For NbMoN2 (Imm2) I wanted the biaxial strain in the (001) plane at which the density reaches 8.41 g/cm³, within 0.03 g/cm³. I searched for it with r2SCAN calculations in VASP. Runs can be done at -1.5, 0, +1.5 and +3 % and at no other setting.

The first run, at 0 %, gave 8.60 g/cm³. At this point the result was too high. It is known that stretching a crystal usually lowers its density, and that told me which side to search on. The next setting was +1.5 %, with a result of 8.42 g/cm³. Since this lies within the tolerance, no further runs were needed. The search took two runs in total.